Using MACE 0.3.16 with MACE-MPA-0, a series of runs is made to locate the biaxial strain in the (001) plane at which the volume per atom of HfCo2Si2 (I4/mmm) matches 13.114 Å³ to within 0.030 Å³. Calculations can be run only at the following settings: -4.5, -3, -1.5 and 0 %.

The search begins at -1.5 %, where the value is 13.303 Å³. The value so far is too high. Since stretching a crystal usually gives it more volume, the next setting lies on the side this indicates, and -3 % gives 13.107 Å³. With this the target of 13.114 Å³ is met to within tolerance, and no further runs are needed.